This section describes a search among 10 crystals that contain scandium for an effective electron mass of 0.265 mₑ, allowing 0.060 mₑ. Candidates are calculated one at a time with PBE in the unnamed plane-wave code. The following table gives the band gap for each candidate. All values come from earlier calculations.

<table>
<tr><th>candidate</th><th>band gap (eV)</th></tr>
<tr><td>LaScAlBiO6 (R3)</td><td>2.72</td></tr>
<tr><td>ScAl2GaB2N6 (Cm)</td><td>2.75</td></tr>
<tr><td>LuSc3Al2Ga2O12 (R3)</td><td>4.31</td></tr>
<tr><td>Sc2TaNbO8 (C2)</td><td>3.34</td></tr>
<tr><td>ScAlIn4N6 (Cm)</td><td>0.72</td></tr>
<tr><td>Sc6Al3GaN10 (Amm2)</td><td>0.38</td></tr>
<tr><td>Sc2Al3CuO8 (P1)</td><td>1.89</td></tr>
<tr><td>Y2ScIn3N6 (Pm)</td><td>0.83</td></tr>
<tr><td>ScGaO3 (R-3c)</td><td>3.13</td></tr>
<tr><td>ScAlGaBiO6 (R3)</td><td>3.07</td></tr>
</table>

The search is guided by a trend seen in earlier results for crystals that contain scandium, namely that those with a larger band gap mostly also have a larger effective electron mass.

We begin with ScAl2GaB2N6, whose effective electron mass comes out at 0.969 mₑ. The result lies above the target, and we therefore turn to a crystal with a smaller band gap: Sc2Al3CuO8, whose band gap is 1.89 eV. It gives 0.522 mₑ. Too high. Following the rule of thumb, we move to a smaller band gap and calculate Y2ScIn3N6 (0.83 eV), which gives 0.289 mₑ. With this value inside the tolerance, the search is complete after three runs, and this crystal is the one sought.